Which pressure gives BiSCl (Pnma) the wanted mean nearest-neighbour distance

This search looks for the pressure at which the mean nearest-neighbour distance of BiSCl (Pnma) comes to 2.7167 Å, within 0.0005 Å, using r2SCAN+D3(BJ) in VASP. For this question, the workflow performs runs at 0, 1.5, 3 and 6 GPa and at no intermediate setting.

We start at 6 GPa and obtain 2.7220 Å. An extreme setting gives the first value, and that value is too high. The search therefore continues on the one remaining side with 3 GPa, which returns 2.7195 Å. The last two runs, joined by a straight line, point to roughly -0.4 GPa. At 0 GPa, the nearest available setting, the result is 2.7118 Å. A straight line through the two latest results meets the target near 1.9 GPa, so the next run uses 1.5 GPa and returns 2.7164 Å. That is within the tolerance, which ends the search after four runs.